For Co2NiPdGe4 (Pm), we look for the biaxial strain in the (001) plane at which the mean nearest-neighbour distance comes to 2.379 Å, allowing a deviation of 0.001 Å. Each run uses PBE in the unnamed plane-wave code. Calculations are available only at the following settings: -0.75, 0, +0.75 and +1.5 %.

A first calculation at 0 % returns 2.372 Å.

So far the result is too low. We know that stretching a crystal usually moves its atoms apart. Following that, the next run uses +0.75 % and yields 2.376 Å.

Next, a straight line through the two latest points suggests about +1.31 %. The nearest available choice, +1.5 %, yields 2.379 Å.

We have reached the target of 2.379 Å within the tolerance, so we stop.